### A target density of states near the Fermi level among crystals that contain ruthenium

The search covers 12 crystals that contain ruthenium and seeks a density of states near the Fermi level of 0.87 states/eV per atom, within 0.02 states/eV per atom. Each step is one PBEsol calculation in FLEUR MaX-R8.1. Structures had been relaxed with r2SCAN before these calculations.

The table lists the known mean atomic mass of each candidate.

| candidate | mean atomic mass (u) |
|---|---|
| TiRu (CsCl type) | 74.5 |
| IrRu3 (P6_3/mmc) | 123.9 |
| SrRuO3 (I4/mcm) | 47.3 |
| ZrRu2Si2 (I4/mmm) | 69.9 |
| PtRu (P4/nmm) | 148.1 |
| NbAlRhRu (P4mm) | 81.0 |
| CoIrRuW (Pmmm) | 134.0 |
| PdRuSiGe (P2_1) | 77.1 |
| RhRu (C2/m) | 102.0 |
| HfTaRu4Si4 (P4/mmm) | 87.6 |
| Ta4Ru2N3 (C2/m) | 107.6 |
| ZrRu2N3 (P-3m1) | 55.9 |

For crystals that contain ruthenium, a higher mean atomic mass has mostly gone with a higher density of states near the Fermi level in earlier results, and the choice follows this.

First candidate: CoIrRuW, with 0.53 states/eV per atom. To raise the result, the next crystal has a higher mean atomic mass: PtRu, 148.1 u, giving 0.87 states/eV per atom. The search is over: this is the crystal sought. Total: two runs.